For TiAlBi2O6 (P4/mmm), I searched for the pressure that sets its lattice parameter a to 3.8470 Å, within 0.0020 Å, using r2SCAN in VASP. I could only run the calculations at 0, 1.5, 3 and 6 GPa, so the answer has to come from those settings.

The first calculation, at 6 GPa, comes out at 3.8300 Å. So far the value was too low. It is well established that pressure usually shortens the lattice parameters, so the next setting to try was 3 GPa, and it gave 3.8470 Å. This is within the tolerance, so the search is over.